## Lattice parameter a of TiBe (CsCl type) as a function of share of Be replaced by Ga

Which share of Be replaced by Ga brings the lattice parameter a of TiBe (CsCl type) to 4.26 Å? We accept results within 0.02 Å. Each run is done with MACE at the MACE-MPA-0 level. Runs are only possible at 0, 33.3, 66.7 and 100 %.

The first run, at 100 %, gives 4.51 Å.
Run one sat at the edge of the available settings. The value it gave was too high. So the search can only move one way from here. Next up is 66.7 %, which gives 4.36 Å.
A straight line through the last two runs reaches the target at about 44 %. The nearest available setting is 33.3 %, which gives 4.25 Å.
That is within the tolerance of the target. The search ends here.

Here is the full list of runs. The order is the order in which they were made.

| share replaced (%) | a (Å) |
|---|---|
| 100 | 4.51 |
| 66.7 | 4.36 |
| 33.3 | 4.25 |